**Adjustment of the volume per atom of CoNi3Si8 (R-3m) by variation of the strain along [100] under uniaxial stress**

This page records a search for the strain along [100] under uniaxial stress that gives CoNi3Si8 (R-3m) a volume per atom of 12.66 Å³, within 0.01 Å³. All runs were made with LDA in VASP. No settings other than -2, -1, 0, +1 and +2 % are accessible for the runs.

A starting run at 0 % yields 12.62 Å³.

It is known that stretching a crystal usually gives it more volume. With the current value too low, the search was therefore moved to +1 %, which gave 12.66 Å³.

The result lies close enough to the target, and no further runs are needed. In total, two runs were made.